To find which of 10 crystals of space group I-4m2 has an elastic constant C13 of 42.4 GPa within 1.0 GPa, candidates are calculated one at a time with PBEsol in VASP 6.6.1. The table below lists the volume per atom of every candidate, taken from earlier calculations.

```
candidate   volume per atom (Å³)
Al2InSb2As                 28.64
Al4GaAs3N2                 17.16
SrZnCuGe2                  18.73
Al2GaBiAs2                 25.59
Hg3Te2Se                   32.68
Ga3As2P                    21.80
AlB2As3                    16.46
GaIn2Bi3                   35.82
Hg3Te2S                    31.41
In2BSb2As                  26.43
```

Among crystals of space group I-4m2, a larger volume per atom has mostly gone with a lower elastic constant C13 in earlier results, and the search uses this as a guide. First, AlB2As3 is calculated. Its elastic constant C13 is 66.4 GPa. Since the value is too high, the search turns to a larger volume per atom, choosing Al2InSb2As (28.64 Å³). It gives 42.0 GPa. This crystal is the one that was looked for, so the search ends after two runs.